At which biaxial strain in the (0001) plane does the volume per atom of La4Y2O9 (R3) come to 15.02 Å³, within 0.01 Å³? This is determined by calculations with PBEsol in the unnamed plane-wave code. No settings other than -1, -0.5, 0, +0.5 and +1 % can be run.

Starting at 0 %, the result is 15.08 Å³. Status: the value is too high. It is known that stretching a crystal usually gives it more volume. Setting -0.5 % lies on the side this indicates, and its result is 15.02 Å³. The search ends at -0.5 %, where the value is 15.02 Å³. Two runs were needed.